Which of 9 crystals of space group P-3m1 has a lattice thermal conductivity at 300 K of 4.59 W/(m K), within 0.60 W/(m K)? Runs with PET-MAD-S 1.6 in UPET test one candidate at a time. Known values of transverse speed of sound from earlier calculations are given in the table for each candidate.

| candidate | transverse speed of sound (km/s) |
|---|---|
| Sc2AlN3 | 6.18 |
| Lu2InN3 | 3.20 |
| Sc2InN3 | 4.70 |
| AlGa2N3 | 5.07 |
| BaCd2As2 | 2.12 |
| Ba3HfSn2O9 | 3.71 |
| Ba3TiSn2O9 | 3.97 |
| Ba3ZrSn2O9 | 3.88 |
| Ba3SeS2 | 2.43 |

For crystals of space group P-3m1, earlier results link transverse speed of sound and lattice thermal conductivity at 300 K. A higher transverse speed of sound mostly comes with a higher lattice thermal conductivity at 300 K. The choice below follows this. Sc2AlN3 is calculated first. The lattice thermal conductivity at 300 K is 22.82 W/(m K). Too high. So the next candidate has a lower transverse speed of sound. This is BaCd2As2, at 2.12 km/s. Result: 3.07 W/(m K). A straight line through the last two results puts the target at a transverse speed of sound of about 2.43 km/s. Of the candidates left, Ba3SeS2 comes nearest with 2.43 km/s, and it gives 4.35 W/(m K). This is the crystal we were looking for. No further candidate is needed.